Finding a crystal with a wanted minimum optical phonon frequency among crystals of space group Pmn2_1

Here we look for a crystal with a minimum optical phonon frequency of 119.6 cm⁻¹, within 4.0 cm⁻¹, among 12 crystals of space group Pmn2_1. One candidate at a time is calculated with r2SCAN using the unnamed code. Earlier calculations give the mean nearest-neighbour distance of each candidate, listed in the table below.

```
candidate  mean nearest-neighbour distance (Å)
Ga2SbAs                                  2.499
B2PN                                     1.681
LiAgCl2                                  2.405
In2SbAs                                  2.691
FePI                                     2.376
ZnPbSe2                                  2.542
ZrTiN                                    2.143
Zn2SeS                                   2.362
HgCdSe2                                  2.661
Ga2AsP                                   2.382
YHO2                                     1.478
Al2SbAs                                  2.510
```

Earlier results for crystals of space group Pmn2_1 show that those with a larger mean nearest-neighbour distance mostly have a lower minimum optical phonon frequency. We can use this to guide the choice.

The first candidate is LiAgCl2, and its minimum optical phonon frequency comes out as 19.1 cm⁻¹.

Because the result is too low, we choose YHO2, whose mean nearest-neighbour distance of 1.478 Å is smaller. Its result is 116.9 cm⁻¹.

This is the crystal we were looking for, so the search is finished.